This search covers 11 films that contain scandium. The target ionisation energy is 6.77 eV, within 0.07 eV. Candidates are calculated one after the other with LDA in CP2K. The structures used here come from a relaxation with r2SCAN. That step came first. Known values of band gap from earlier calculations are given in the table for each candidate.

| candidate | crystal structure | film | band gap (eV) |
|---|---|---|---|
| YScInN3(110) | I4mm | 7.0 Å | 0.846 |
| ScGa3C3(11-20) | P-6m2 | 6.9 Å | 0.301 |
| YSc4N5(100) | I4/m | 14.4 Å | 0.186 |
| ScAlN2(110) | P4/mmm | 19.3 Å | 0.915 |
| ScGaO3(001) | Pnma | 10.0 Å | 2.780 |
| Sc4InN5(010) | Immm | 9.0 Å | 0.657 |
| YSc2InN4(100) | I4/mmm | 11.6 Å | 0.892 |
| Sc4AlInN6(010) | C2/m | 9.4 Å | 1.018 |
| ScInO3(0001) | R-3 | 4.8 Å | 2.112 |
| ScAl2InN4(11-20) | P3m1 | 5.0 Å | 0.967 |
| Sc2GeTe4(100) | I-4m2 | 8.8 Å | 0.575 |

Among films that contain scandium, a larger band gap mostly goes with a higher ionisation energy, according to earlier results. We use this to choose the next candidate.

YScInN3(110) is calculated first. The ionisation energy is 4.07 eV. Below the target. Next candidate: ScGaO3(001), with a larger band gap of 2.780 eV. Result: 6.76 eV. The result is within the tolerance. This crystal is the answer. The search took two runs.